The maximum gap near the Fermi level is to be calculated with PBE in VASP 6.6.1, one crystal at a time, until one of 14 point defects in crystals that contain aluminium is found with a value of 2.2 eV, within 0.1 eV.

The following values of distance to the site's neighbours come from earlier calculations on the candidates.

| candidate | crystal structure | defect | mean distance to neighbours (Å) |
|---|---|---|---|
| ScAl2BiO6 | R3 | Ge-doped, cell of 40 atoms | 2.1788 |
| GaAlN2 | P3m1 | In-doped, cell of 36 atoms | 2.1206 |
| Ga3AlN4 | Pm | 16.7% Sn | 2.1330 |
| Ga3AlAs4 | Pm | 16.7% Zn | 2.4642 |
| Al3AsP2 | C222 | 25% Se | 2.5582 |
| Al4Sb2AsP | R3m | Si-doped, cell of 32 atoms | 2.4616 |
| MgAl2O4 | spinel | Na-doped, cell of 28 atoms | 2.1019 |
| GaAlP2 | P-4m2 | Zn-doped, cell of 32 atoms | 2.3741 |
| Al2Ga2SiO8 | C2/m | Ge-doped, cell of 26 atoms | 1.9049 |
| AlGa2InO6 | R3 | Mg-doped, cell of 40 atoms | 2.0982 |
| CsAlO2 | Fd-3m | Sn-doped, cell of 32 atoms | 2.0630 |
| Al2InN3 | Cmc2_1 | Ge-doped, cell of 36 atoms | 1.9826 |
| CrAl3O6 | R3 | Cd-doped, cell of 40 atoms | 2.2340 |
| ScAlN2 | P3m1 | 25% Cd | 2.3656 |

A guide for the search comes from earlier results for point defects in crystals that contain aluminium. Within this group, a larger distance to the site's neighbours mostly goes with a smaller maximum gap near the Fermi level.

1. Sn-doped CsAlO2 is calculated first, and its maximum gap near the Fermi level is 1.9 eV.
2. The value is too low. We move to a smaller distance to the site's neighbours and take Ge-doped Al2InN3 (1.9826 Å), which gives 2.1 eV.

This value satisfies the tolerance, and the search among the crystals stops with this one.